# Search among crystals that contain hafnium for a given density

Among 13 crystals that contain hafnium, a crystal with a density of 7.595 g/cm³, within 0.200 g/cm³, was sought. Candidates were calculated one after another with SevenNet-0 in SevenNet. The table below gave the known mean atomic mass of each candidate.

| candidate | structure | mean atomic mass (u) |
|---|---|---|
| HfNb3O8 | Pmmm | 48.77 |
| HfTi4N4 | I4/m | 47.33 |
| HfTi3O8 | Pmmm | 37.51 |
| Hf2N2O | P-3m1 | 80.20 |
| ZrHfPb2O6 | P4mm | 78.01 |
| HfPt | CsCl type | 186.79 |
| Ba4ZrHfPb2O12 | P4/mmm | 71.27 |
| NaLaHfSnO6 | I-4 | 55.51 |
| NaLaHf2O6 | I-42m | 61.49 |
| HfTiSi2 | Pmc2_1 | 70.63 |
| Hf3SnO8 | Pmm2 | 65.18 |
| HfRuSnPbO6 | F-43m | 70.15 |
| HfSn2Pb3O9 | Cmmm | 78.77 |

Among crystals that contain hafnium, a higher mean atomic mass had mostly gone with a higher density in earlier results, and the candidates were chosen accordingly.

The first candidate was HfSn2Pb3O9, with a density of 9.226 g/cm³. Since the value was above the target, the search moved to a lower mean atomic mass with NaLaHfSnO6, at 55.51 u, which gave 6.892 g/cm³. The linear estimate from the last two results pointed to a mean atomic mass of about 62.52 u, and NaLaHf2O6, whose mean atomic mass was 61.49 u, came closest of the remaining crystals. It gave 7.574 g/cm³. With this result, the crystal that had been sought was found after three runs.